Which of 9 crystals of space group Amm2 has a Fermi velocity of 2.04 ×10⁵ m/s, within 0.09 ×10⁵ m/s? Candidates were calculated one at a time with r2SCAN in VASP. Relaxation of the structures had been done with PBE, ahead of the calculations listed here. Known values of the mean atomic mass for the candidates were as follows:

```
candidate  mean atomic mass (u)
YCoC2                      43.0
La2CdPb                   149.4
CoPtB2                     68.9
LaNiC2                     55.4
La2GaCd                   115.0
La2CdSi                   104.6
La2CdGe                   115.7
Ga2NiAg                    76.5
La2CdSn                   127.2
```

The choice was guided by earlier results for crystals of space group Amm2, in which a higher mean atomic mass mostly went with a lower Fermi velocity.

First, La2CdPb was calculated: 1.88 ×10⁵ m/s.

The result was too low. Next came La2CdSn, with a lower mean atomic mass of 127.2 u, which gave 1.86 ×10⁵ m/s.

With La2CdSn, the result moved away from the target despite its mean atomic mass. The rule of thumb did not hold here, and the search went on. Being too low, the result pointed to a lower mean atomic mass. La2CdGe (115.7 u) was calculated next and gave 2.00 ×10⁵ m/s.

Its result matched 2.04 ×10⁵ m/s within the tolerance, which made it the crystal looked for.